**How to pick, from crystals that contain oxygen, a crystal with a given volume per atom**

Suppose we need a crystal with a volume per atom of 15.169 Å³, within 0.200 Å³, and we have 14 crystals that contain oxygen to choose from. The volume per atom is calculated with MACE-MPA-0 in MACE, one candidate at a time.

The following table lists the candidates together with their mean atomic mass, which is already known.

```
candidate         structure  mean atomic mass (u)
Li2PdO2                C2/m                  30.5
YNbO4                  C2/c                  41.0
Sr3Ti2RuO9            P-3m1                  40.2
PbZrO3                 P4mm                  69.3
SrBeO2                 Cmcm                  32.2
MgCd2CoO4              P3m1                  46.5
MgO                   Pm-3n                  20.2
Sr2ZrNbO6             Fm-3m                  45.5
MgScNO               P4/mmm                  24.8
MgZn2CdO4            I4/mmm                  41.4
Y3InO6                   Pc                  47.8
Ba2Sr2Zr2SnPbO12      P-4m2                  57.5
TiO2                 rutile                  26.6
Sr3NbAlO7              I4mm                  41.2
```

To choose among the candidates, we rely on earlier results for crystals that contain oxygen. In those, a higher mean atomic mass has mostly been accompanied by a larger volume per atom. Our first choice is SrBeO2. Its volume per atom turns out to be 11.466 Å³. This is too low, so we next try a crystal with a higher mean atomic mass: Ba2Sr2Zr2SnPbO12, whose mean atomic mass is 57.5 u. It gives 15.152 Å³. This result, 15.152 Å³ for Ba2Sr2Zr2SnPbO12, is close enough to 15.169 Å³, so the search is complete after two runs.